Which biaxial strain in the (001) plane brings the mean nearest-neighbour distance of ZrV2 (cubic Laves) to 2.645 Å, within 0.004 Å? r2SCAN+rVV10 calculations in VASP 6.6.1 are made at several settings to find out. Runs are available only at -3.6, -2.4, -1.2 and 0 %.

The search starts at 0 %, which gives 2.735 Å. It is known that stretching a crystal usually moves its atoms apart. The value so far being too high, -2.4 % was chosen next and gave 2.676 Å. By a straight line through the two latest values, the target lies at about -3.7 %. At -3.6 %, the nearest setting, the result is 2.646 Å. This is within the tolerance. The search ends after three runs.